Which of 9 crystals that contain aluminium has an elastic constant C12 of 86.85 GPa, within 6.00 GPa? We calculate the elastic constant C12 one candidate at a time with SevenNet-0 in SevenNet 0.13.0. The following table gives the formation energy of the candidates, taken from earlier calculations.

| candidate | formation energy (eV/atom) |
|---|---|
| AlGa4SbAs4 (R3m) | -0.3236 |
| Al2GaNi2 (P3m1) | -0.5606 |
| AlPtMo6 (Pm-3) | -0.2650 |
| AlB4N5 (R3m) | -1.0420 |
| Al2CoRh (Heusler) | -0.8574 |
| Al2In4Sb5As (P3m1) | -0.1435 |
| AlGaInN3 (I4mm) | -0.2764 |
| GaAlN2 (P3m1) | -0.9888 |
| Hf2AlN (R-3m) | -1.1267 |

Earlier results for crystals that contain aluminium suggest a rule of thumb. If the formation energy is higher, the elastic constant C12 is mostly lower, and this steers the search.

We start with AlGaInN3, which gives 21.31 GPa. Since the value is too low, we try Al2GaNi2, which has a lower formation energy (-0.5606 eV/atom). It gives 105.61 GPa. Since the value is too high, we try AlGa4SbAs4, which has a higher formation energy (-0.3236 eV/atom). It gives 38.02 GPa. This search finds no match. Going by the results and the rule that guides the search, the wanted formation energy lies between -0.5606 eV/atom and -0.3236 eV/atom. None of the candidates we have not yet tried fall in that window. The best result remains Al2GaNi2's, at 105.61 GPa.